At which thickness of a hydrogen-capped film with (110) faces does the band gap of SiGe (zinc blende) come to 2.2 eV, within 0.1 eV? We run optB86b-vdW calculations in VASP to find out. These calculations start from structures that we relax beforehand with PBE. We restrict the search to 4, 9.9, 15.9 and 21.8 Å, since the setup allows runs at these settings only.

The first result is 1.1 eV, at 9.9 Å.

We are below the target, but one result cannot show the direction. A second run at 4 Å gives 2.2 eV. This is within the tolerance, so the search ends.